We want the biaxial strain in the (001) plane that brings the mean nearest-neighbour distance of VCoSi (Pnma) to 2.292 Å, allowing 0.002 Å either way. Calculations with PET-OMAD-S in UPET settle this. The settings we can compute are limited to -3, -1.5, 0, +1.5 and +3 %.

Our first run is at +3 % and gives 2.328 Å.

With the value too high at this point, the physics helps: stretching a crystal usually moves its atoms apart. Following that, the next setting is +1.5 %, which gave 2.319 Å.

The linear estimate from the last two runs is about -3.0 %. The nearest setting we can use is -3 %, and it gives 2.279 Å.

Drawing a straight line through the last two results puts the target at about -1.5 %. We run at -1.5 %, the closest setting available, and get 2.293 Å.

That is within the tolerance, so the search stops here.